At what pressure does Ti3GeC2 (P6_3/mmc) get a mean nearest-neighbour distance of 2.194 Å, within 0.001 Å? Calculations with PBEsol in the unnamed code answer that. As for the grid, it covers 0, 1.5, 3 and 4.5 GPa and nothing in between, since no other settings could be run.

First try: 0 GPa, which gives 2.200 Å. The value so far is too high. Since pressure usually brings the atoms closer together, the next setting to try is 3 GPa, which gave 2.190 Å. Based on a straight line through the previous two runs, about 1.8 GPa should do it. Running at 1.5 GPa, the nearest option, gives 2.195 Å. That is within tolerance of the target, so the search stops here.